# The effective electron mass across crystals of three elements and the search for a desired value

The question is which of 9 crystals of three elements has an effective electron mass of 0.109 mₑ, to within 0.010 mₑ. The effective electron mass is calculated for one candidate at a time with SIESTA 5.4.2 at the LDA level.

The band gap of every candidate is already known from previous calculations. The values are as follows.

```json
[
  {"candidate": "AgHS", "structure": "Pmc2_1", "band gap (eV)": 1.17},
  {"candidate": "Al4Sb3As", "structure": "P3m1", "band gap (eV)": 0.38},
  {"candidate": "Ga2SeS", "structure": "C2/m", "band gap (eV)": 1.04},
  {"candidate": "Ga4TeSe3", "structure": "P6_3mc", "band gap (eV)": 0.38},
  {"candidate": "NaLiCl2", "structure": "P4/mmm", "band gap (eV)": 5.65},
  {"candidate": "Ca2SbI", "structure": "P3m1", "band gap (eV)": 1.63},
  {"candidate": "YGaN2", "structure": "P-4m2", "band gap (eV)": 0.43},
  {"candidate": "CdZnS2", "structure": "P6_3mc", "band gap (eV)": 1.44},
  {"candidate": "YIn5N6", "structure": "P-3m1", "band gap (eV)": 0.56}
]
```

Among crystals of three elements, a larger band gap has generally gone together with a larger effective electron mass in earlier results. The search makes use of this. The first candidate is YGaN2, whose effective electron mass comes out at 0.238 mₑ. The value lies above the target, and Al4Sb3As, whose band gap of 0.38 eV is smaller, is tried next. The result is 0.115 mₑ. As the value lies within the tolerance of the target, this crystal is the one sought, found after two runs.